# Setting the pressure for a target mean nearest-neighbour distance in Al2Cu (I4/mcm)

Which pressure brings the mean nearest-neighbour distance of Al2Cu (I4/mcm) to 2.484 Å, give or take 0.003 Å? Runs with optB86b-vdW in VASP settle it. The available runs cover 0, 2.5, 5 and 7.5 GPa and nothing in between.

A first run at 0 GPa returns 2.527 Å. So far the result is too high, and pressure usually brings the atoms closer together. That points the search toward 5 GPa, where the value becomes 2.491 Å. The value moved toward the target without reaching it. Going further on, to 7.5 GPa, gives 2.475 Å. The search ends without a match. The target, 2.484 Å, falls between the results for 5 GPa and 7.5 GPa, two adjacent settings, yet both miss it by more than the tolerance. The nearest result is 2.491 Å, from 5 GPa. Drawing a straight line between the two results puts the target at roughly 6.1 GPa.